Which of 11 crystals with the fluorite structure has a lattice parameter a of 6.47 Å, within 0.06 Å? The lattice parameter a is calculated with r2SCAN in VASP, one candidate at a time. The following table gives the mean atomic mass, known in advance, for all candidates:

| candidate | mean atomic mass (u) |
|---|---|
| ZrO2 | 41.1 |
| SiGe2 | 57.8 |
| TiO2 | 26.6 |
| EuO2 | 61.3 |
| NiSi2 | 38.3 |
| CoSi2 | 38.4 |
| NbP2 | 51.6 |
| SnO2 | 50.2 |
| AuSb2 | 146.8 |
| PtSb2 | 146.2 |
| CaF2 | 26.0 |

For crystals with the fluorite structure, mean atomic mass and lattice parameter a mostly rise together in earlier results. A higher mean atomic mass thus points to a larger lattice parameter a. This rule is limited to crystals with the fluorite structure.

The first candidate is CoSi2. Its lattice parameter a comes out at 5.31 Å. Below target. We move to a higher mean atomic mass and calculate PtSb2, at 146.2 u. This gives 6.60 Å. The result is above the target, so we pick a crystal with a lower mean atomic mass. This is EuO2, with 61.3 u. It yields 5.43 Å. The search ends without a match. The results so far and the search rule place the wanted mean atomic mass between 61.3 u and 146.2 u. None of the untried candidates falls in that range. The closest result was 6.60 Å, for PtSb2.